At which biaxial strain in the (0001) plane does the density of Sb (R-3m) reach 6.92 g/cm³, within 0.01 g/cm³? Calculations with PET-OMAD-S in UPET are used to find out. The accessible settings are limited to -2, -1, 0, +1 and +2 %.

The first run, at 0 %, gives 6.79 g/cm³.

The value so far is too low. Since stretching a crystal usually lowers its density, the next setting is -1 %. It gives 6.86 g/cm³.

A straight line through the last two runs reaches the target at about -1.9 %. The nearest available setting is -2 %, which gives 6.92 g/cm³.

This is within the tolerance, and the search ends.